This search varies the biaxial strain in the (001) plane for Al2In4Sb3P3 (Cm) until its volume per atom comes within 0.1 Å³ of 29.8 Å³. Each run uses PET-OMat-S in UPET 0.3.1. Runs are possible only at -1.5, 0, +1.5 and +3 %.

We start at 0 % and get 29.0 Å³. The value so far is too low. Since stretching a crystal usually gives it more volume, the next run uses +3 %. It gives 30.2 Å³.

By a straight line through the two latest runs, the target falls at about +2.0 %. The closest setting, +1.5 %, yields 29.6 Å³. The target, 29.8 Å³, falls between two neighbouring settings, +1.5 % and +3 %. Neither result lies within the tolerance, so no setting fits. +1.5 % comes nearest with 29.6 Å³. By linear interpolation, the target corresponds to about +2.0 %.